Finding the biaxial strain in the (001) plane that gives NiSi2 (I4/mcm) a chosen mean nearest-neighbour distance

At which biaxial strain in the (001) plane does the mean nearest-neighbour distance of NiSi2 (I4/mcm) come to 2.4207 Å? The tolerance is 0.0010 Å. To answer this, I ran PBEsol calculations in the unnamed code. Runs are possible only at the following settings: 0, +0.8, +1.6 and +2.4 %.

I started at 0 %. This gives 2.4040 Å. So far the result is too low. Since stretching a crystal usually moves its atoms apart, the next setting should be +1.6 %. The run with +1.6 % gives 2.4181 Å. The direction of the last step was correct. It was just too small. A run further on, at +2.4 %, gives 2.4232 Å. No setting meets the target of 2.4207 Å. It falls between the results for +1.6 % and +2.4 %, which are neighbours. Both results miss the tolerance. The best choice is +2.4 %, which gives 2.4232 Å. Linear interpolation puts the target at about +2.01 %.